The question is at which pressure the Fermi velocity of HgBiO2 (P4mm) reaches 1.819 ×10⁵ m/s, within 0.020 ×10⁵ m/s. Calculations with PBE in VASP 6.6.1 answer it. Calculations can be performed at 0, 2, 4 and 8 GPa and at no other setting.

Run 1: 0 GPa. Result: 1.371 ×10⁵ m/s. The first run used a setting at one end of the range. Its result was too low. Only settings on one side now remain. The next run uses 4 GPa. It gives 1.658 ×10⁵ m/s.

Drawing a straight line through the last two runs puts the target at about 6.2 GPa. The run is made at 8 GPa, as close as possible. It gives 1.808 ×10⁵ m/s. The target of 1.819 ×10⁵ m/s is met within the tolerance. The search stops here.

Below, the runs are listed in the order in which they were carried out.

\begin{tabular}{lr}
\hline
pressure (GPa) & mean Fermi velocity (×10⁵ m/s) \\
\hline
0 & 1.371 \\
4 & 1.658 \\
8 & 1.808 \\
\hline
\end{tabular}